The question is at which biaxial strain in the (0001) plane the mean nearest-neighbour distance of Al2GaInO6 (R3) equals 1.8597 Å, to within 0.0020 Å. It is answered by LDA calculations carried out in Quantum ESPRESSO. Runs are available only at the following settings: -3.6, -2.4, -1.2 and 0 %.

The initial calculation at -2.4 % yields 1.8703 Å. The current result is too high. It is known that stretching a crystal usually moves its atoms apart. Accordingly, -3.6 % is chosen next. Result: 1.8593 Å. The search is terminated: the tolerance is satisfied after two runs. An interpolated estimate for reaching exactly 1.8597 Å is -3.56 %.